## Cs2AgSbI6 (P4/mmm): adjusting pressure to obtain a required mean nearest-neighbour distance

At which pressure does the mean nearest-neighbour distance of Cs2AgSbI6 (P4/mmm) reach 3.1445 Å, within 0.0100 Å? This is determined here through PBE calculations in VASP 6.6.1. The admissible settings are limited to 0, 2, 4 and 6 GPa.

The search begins at 0 GPa, which gives 3.2247 Å. At this stage the result is too high. It is known that pressure usually brings the atoms closer together. The search therefore moves to 4 GPa, where the value is 3.0790 Å. On a linear estimate from the last two runs, about 2.2 GPa is required. The run at 2 GPa, closest to this, gives 3.1484 Å. This meets the target within the tolerance. The search concludes after three runs.